At what strain along [0001] under uniaxial stress does GaAlAs2 (R3m) reach a volume per atom of 22.72 Å³, to within 0.02 Å³? Calculations with PBEsol in VASP can settle this. The settings available are -1.5, -0.75, 0, +0.75 and +1.5 %. No other values can be run.

A first calculation at +0.75 % comes out at 22.92 Å³. At this point the result is too high. The physics helps here: stretching a crystal usually gives it more volume. So 0 % is the sensible next step, and it returns 22.82 Å³. From the last two results, a straight line hits the target at roughly -0.75 %. The nearest setting, -0.75 %, gives 22.71 Å³. That meets the target within the tolerance, and the search ends here.

Below is a summary of every calculation mentioned above, listed in the order it was done.

```
strain (%)	volume per atom (Å³)
0.75	22.92
0	22.82
-0.75	22.71
```